### The pressure at which SrZrAl2O6 (R32) reaches a target mean nearest-neighbour distance

Runs with PBEsol in GPAW are used to find the pressure at which SrZrAl2O6 (R32) has a mean nearest-neighbour distance of 1.937 Å, to within 0.002 Å. Calculations are available only at the following settings: 0, 4, 8 and 16 GPa.

Starting at 0 GPa, the result is 1.959 Å.

As the result to date is too high, and because pressure usually brings the atoms closer together, the search moves to 8 GPa. This gives 1.936 Å. That is close enough to 1.937 Å, and no further runs are made. In total two runs were needed.